## Determination of the thickness of a film with (11-20) faces at which MgZn3SeS3 (R3m) reaches a specified band gap

This entry records the search for the thickness of a film with (11-20) faces at which the band gap of MgZn3SeS3 (R3m) reaches 3.0 eV, within 0.1 eV. Each run is a PBE calculation performed in VASP 6.6.1. Calculations are available only at the following settings: 3.9, 5.9, 7.9 and 9.9 Å.

The first run, at 5.9 Å, gives 2.6 eV.

This is below the target. Since a single run does not show which direction to take, a second run is made at 3.9 Å. It gives 3.0 eV.

This value meets the target of 3.0 eV within the tolerance, which concludes the search.